## Screening crystals that contain vanadium for a target maximum instantaneous d-shell moment

We have 8 crystals that contain vanadium and want the one with a maximum instantaneous d-shell moment of 3.113 μB, allowing 0.050 μB. The maximum instantaneous d-shell moment is calculated with PBEsol+DMFT in w2dynamics for one candidate at a time. Before these calculations, all structures were relaxed with PBEsol. The DMFT results are for the paramagnetic state at 600 K.

Earlier calculations give the maximum lasting d-shell moment of each candidate, listed in the table below.

```json
[
  {"candidate": "TaV3C4", "structure": "Pm-3m", "max. lasting moment of a d shell (μB)": 0.1},
  {"candidate": "VWO4", "structure": "Pmn2_1", "max. lasting moment of a d shell (μB)": 1.4},
  {"candidate": "V2Zn5Al", "structure": "C222", "max. lasting moment of a d shell (μB)": 2.5},
  {"candidate": "VB", "structure": "Cmcm", "max. lasting moment of a d shell (μB)": 0.1},
  {"candidate": "NbVN2", "structure": "P3m1", "max. lasting moment of a d shell (μB)": 0.3},
  {"candidate": "MgVSe2", "structure": "C2/m", "max. lasting moment of a d shell (μB)": 3.0},
  {"candidate": "TiVSi4", "structure": "F222", "max. lasting moment of a d shell (μB)": 0.1},
  {"candidate": "V2AlFe3", "structure": "P4/mmm", "max. lasting moment of a d shell (μB)": 0.7}
]
```

Among crystals that contain vanadium, earlier results show the maximum instantaneous d-shell moment mostly rising with the maximum lasting d-shell moment: a larger maximum lasting d-shell moment usually means a larger maximum instantaneous d-shell moment. This guides the search. First we calculate TaV3C4 and obtain 1.738 μB. Since we are below the target, we move to a larger maximum lasting d-shell moment and try MgVSe2, with a maximum lasting d-shell moment of 3.0 μB. This gives 3.093 μB. We are within the tolerance now, so the search stops here with this crystal after two runs.